Candidates: 9 crystals of two elements. Wanted: a bulk modulus of 56.68 GPa, tolerance 6.00 GPa. The bulk modulus is computed candidate by candidate with r2SCAN in the unnamed code.

For each candidate, the volume per atom is already known from earlier calculations. The values are:

| candidate | structure | volume per atom (Å³) |
|---|---|---|
| SrSi2 | R-3m | 24.9 |
| SnP | rock salt | 21.4 |
| ZnCu | CsCl type | 12.4 |
| YP | rock salt | 22.9 |
| LiGa2 | fluorite | 17.1 |
| Ta2Mo3 | R-3m | 16.5 |
| TiO2 | I4_1/amd | 11.4 |
| MoSn2 | P6_222 | 19.5 |
| VAg3 | P4/mmm | 16.8 |

Earlier results for crystals of two elements show a trend. Those with a larger volume per atom mostly have a lower bulk modulus. This guides the choice of the next candidate. First: VAg3. Result: 104.83 GPa. The result is above the target. MoSn2 has a larger volume per atom (19.5 Å³) and is tried next. It gives 135.86 GPa. MoSn2 went the wrong way. So the volume per atom alone does not decide the result. The search continues. Since the result is too high, SrSi2 is chosen for its larger volume per atom (24.9 Å³). It gives 60.57 GPa. This crystal fits. The search is complete after three runs.